Which strain along [001] under uniaxial stress brings the volume per atom of CoSi (P2_13) to 10.59 Å³, within 0.01 Å³, can be answered with PBEsol calculations in GPAW 26.7.0, and that is what was done here. Only -3, -2, -1 and 0 % are available as settings for the runs.

Starting at 0 %, the calculation yields 10.64 Å³.

At this point the result is too high. We know that stretching a crystal usually gives it more volume, so the search moves to −1 %, and that run gives 10.59 Å³. That meets the target within the tolerance, so we can stop here.